Question: at which biaxial strain in the (010) plane does the density of Ga3In2AsP4 (Imm2) reach 4.499 g/cm³, within 0.009 g/cm³? I answer it with GFN1-xTB calculations in tblite. The settings available to me are -1.6, -0.8, 0, +0.8 and +1.6 %, and no others.

Starting point: +1.6 %, giving 4.364 g/cm³. The value so far is too low. Since stretching a crystal usually lowers its density, I moved to 0 %, which gives 4.454 g/cm³. A straight line through the last two runs reaches the target at about -0.80 %. The nearest available setting is -0.8 %, which gives 4.497 g/cm³. That is within the tolerance, so I stop here after three runs.

All runs described above are listed below in the order I made them.

\begin{tabular}{lr}
\hline
strain (\%) & density (g/cm³) \\
\hline
1.6 & 4.364 \\
0 & 4.454 \\
-0.8 & 4.497 \\
\hline
\end{tabular}